Among 10 crystals that contain indium, one was sought with a Sommerfeld coefficient of 5.451 mJ/(K²·mol of atoms), within 0.200 mJ/(K²·mol of atoms). The PBEsol+DMFT calculations, run in w2dynamics, took one candidate at a time. Before these calculations, the crystal structures had been relaxed with r2SCAN. The DMFT results are for the paramagnetic state at 600 K.

Below are the candidates together with their maximum instantaneous d-shell moment, as found in earlier calculations.

| candidate | max. instantaneous moment of a d shell (μB) |
|---|---|
| NbIn (R-3m) | 1.762 |
| InAu4Pd7 (P-43m) | 0.656 |
| InNiAuSn (P3m1) | 0.959 |
| In7Au4Pd (P-43m) | 0.641 |
| In2Rh (antifluorite) | 1.109 |
| In2Ru (Fddd) | 1.482 |
| Ti2In (P6_3/mmc) | 1.698 |
| In3NiCu (P3m1) | 0.933 |
| Ti6InSn (Pm-3) | 1.692 |
| InNi3Sn2 (P6/mmm) | 0.959 |

For crystals that contain indium, earlier results suggested that a larger maximum instantaneous d-shell moment usually meant a larger Sommerfeld coefficient, so the search followed that lead. The first candidate was InAu4Pd7, with a Sommerfeld coefficient of 1.104 mJ/(K²·mol of atoms). With the result too low, the next pick was Ti6InSn, whose maximum instantaneous d-shell moment was larger at 1.692 μB. It gave 5.355 mJ/(K²·mol of atoms). With that result, the search had found its crystal after two runs.